# Matching a wanted band gap within crystals of three elements

We want a crystal with a band gap of 2.91 eV, give or take 0.10 eV, from a set of 11 crystals of three elements. Each candidate gets its own r2SCANh calculation in VASP 6.6.1. Relaxation of the structures was done separately, with r2SCAN.

The table below gives the mean atomic mass of each candidate, which is known beforehand.

| candidate | structure | mean atomic mass (u) |
|---|---|---|
| TlAgTe | Pnma | 147 |
| TlAgS | Pnma | 115 |
| Al4PN3 | Pm | 23 |
| Cs2MnS2 | Ibam | 77 |
| MnTlF3 | cubic perovskite | 63 |
| YNiSb | half-Heusler | 90 |
| TlBiSe2 | I4/mcm | 143 |
| Cs2MnSe2 | Ibam | 96 |
| In4SbP3 | P-43m | 84 |
| In3Sb2As | I-4m2 | 110 |
| Ca5MgSe6 | Cm | 58 |

We can use a trend seen before in crystals of three elements: a higher mean atomic mass mostly comes with a smaller band gap. It points to the next candidate. First up is YNiSb, with a band gap of 0.69 eV. That is below the target. A crystal with a lower mean atomic mass should help, so Ca5MgSe6 (58 u) is next, giving 4.05 eV. By a linear estimate, the target needs a mean atomic mass of about 69 u. Among the remaining crystals, MnTlF3 is closest at 63 u. Its result is 3.90 eV. That is too high, so next is a crystal with a higher mean atomic mass. This is In4SbP3, at 84 u, and it gives 0.78 eV. The linear estimate is a mean atomic mass of about 70 u. Cs2MnS2, whose mean atomic mass is 77 u, comes nearest and gives 2.94 eV. This is the one. No further candidates are needed.